The question is which of 15 crystals that contain titanium has an elastic constant C11 of 282.3 GPa, within 8.0 GPa. The elastic constant C11 is calculated one candidate at a time with MACE-MPA-0+D3(BJ) in MACE.

The candidates and their formation energies, known from earlier calculations, are shown in the table below.

```
candidate             formation energy (eV/atom)
Ba2TiSnO6 (Fm-3m)                         -2.891
Ba2ZrTiO6 (Fm-3m)                         -3.393
BaSr2ZrTi2O9 (P-3m1)                      -3.381
TiSiC2 (P6_3mc)                           -0.071
Ba2Ti3PbO9 (P-3m1)                        -3.047
Zr2TiSe3S3 (P3m1)                         -1.411
TiSn2SeS5 (P3m1)                          -0.769
ZrTiSe2S2 (P3m1)                          -1.371
HfTiPb2O6 (Fm-3m)                         -2.634
BaCaTi2O6 (Fm-3m)                         -3.300
Ba2TiPbO6 (Fm-3m)                         -2.617
HfTiPb2O6 (P4/mmm)                        -2.623
ScTiTaO6 (P4_2nm)                         -3.320
TiSnSe2S2 (P3m1)                          -0.825
KTiCuN2 (P-4m2)                           -0.608
```

Within crystals that contain titanium, the formation energies and elastic constants C11 from earlier results mostly move in opposite directions. A higher formation energy thus points to a lower elastic constant C11. This guides which candidate is tried next.

First, KTiCuN2 is calculated. The result is 162.6 GPa. The target is higher than this result. A candidate with a lower formation energy is therefore chosen. Ba2TiPbO6, at -2.617 eV/atom, gives 241.5 GPa. Too low, so we move to a lower formation energy. The candidate is ScTiTaO6, at -3.320 eV/atom. The calculation yields 258.8 GPa. This is too low. A crystal with a lower formation energy is next: Ba2ZrTiO6, with -3.393 eV/atom. It gives 285.8 GPa. The tolerance is met by this crystal. The search took four runs in total.